Searching among crystals of space group P6/mmm that contain carbon for a wanted elastic constant C13

Which of 8 crystals of space group P6/mmm that contain carbon has an elastic constant C13 of 58 GPa, within 3 GPa? We calculate the elastic constant C13 with PET-OMat-S in UPET, one candidate at a time.

Before we start, it helps to look at the mean nearest-neighbour distance of each candidate, which is known from earlier calculations.

```json
[
  {"candidate": "YC2", "mean nearest-neighbour distance (Å)": 2.02},
  {"candidate": "LaZn3C2", "mean nearest-neighbour distance (Å)": 2.43},
  {"candidate": "PrMn3C2", "mean nearest-neighbour distance (Å)": 2.22},
  {"candidate": "PrRh3C2", "mean nearest-neighbour distance (Å)": 2.36},
  {"candidate": "YZn3C2", "mean nearest-neighbour distance (Å)": 2.38},
  {"candidate": "ScZn3C2", "mean nearest-neighbour distance (Å)": 2.34},
  {"candidate": "PrCu3C2", "mean nearest-neighbour distance (Å)": 2.30},
  {"candidate": "PrRu3C2", "mean nearest-neighbour distance (Å)": 2.30}
]
```

A useful pattern from earlier results: among crystals of space group P6/mmm that contain carbon, a larger mean nearest-neighbour distance mostly comes with a lower elastic constant C13. We will use this as a guide.

To begin, we take PrRu3C2, which gives 120 GPa. We are above the target, so we go to LaZn3C2, whose mean nearest-neighbour distance of 2.43 Å is larger. This gives 56 GPa. This lies within the tolerance, so the search ends with this crystal.